The aim is to find the share of Mo replaced by W at which Mo (bcc) has a Debye temperature of 464.99 K, within 4.00 K. The Debye temperature is calculated with PBEsol in VASP 6.6.1. For this search, runs are limited to 0, 25, 50, 75 and 100 %.

At 100 %, the first calculation yields 377.34 K.

The first run used the outermost setting and gave a value that is too low. Only settings on one side remain, so the next run uses 50 %. It gives 413.34 K.

The previous step went the right way but fell short. At 25 %, further along, the result is 435.36 K.

The last step moved the value in the right direction but not far enough. The next run goes further, to 0 %, and gives 465.40 K.

The target is met at 0 %, with 465.40 K, after four runs.